# Adjusting pressure to reach a chosen volume per atom in BaMnSb2 (I4/mmm)

I wanted to find the pressure at which the volume per atom of BaMnSb2 (I4/mmm) reaches 27.204 Å³, within 0.100 Å³, using PBEsol calculations in Quantum ESPRESSO 7.5. I can only run calculations at the following settings: 0, 1, 2, 3 and 4 GPa.

At 0 GPa, the first result was 28.848 Å³. The last value was too high. Because pressure lowers the volume per atom, I chose 1 GPa for the next run, and it gave 28.218 Å³. The linear estimate from the two latest runs is 2.6 GPa. Taking the nearest setting, 3 GPa, I obtained 27.138 Å³. The result lies within the tolerance of the target, so no further runs are needed.